Determination of the pressure that yields a target volume per atom in SiO2 (Pa-3)

The aim is to identify the pressure for which SiO2 (Pa-3) exhibits a volume per atom of 7.332 Å³ within 0.006 Å³. The calculations employ PET-OMAD-S as implemented in UPET. In the present work, only the settings 0, 1.5, 3 and 6 GPa were accessible to calculation.

We begin at 6 GPa, which gives 7.242 Å³. The current value is too low. As pressure lowers the volume per atom, the appropriate next setting is 3 GPa, for which the calculation returned 7.302 Å³. From a linear estimate through the last two points, the target is expected near 1.5 GPa. We therefore run at 1.5 GPa, the closest available setting, and obtain 7.334 Å³. This falls within the tolerance, and the search is accordingly concluded.

A summary of all runs, arranged in the order in which they were made, is provided below.

| pressure (GPa) | volume per atom (Å³) |
|---|---|
| 6 | 7.242 |
| 3 | 7.302 |
| 1.5 | 7.334 |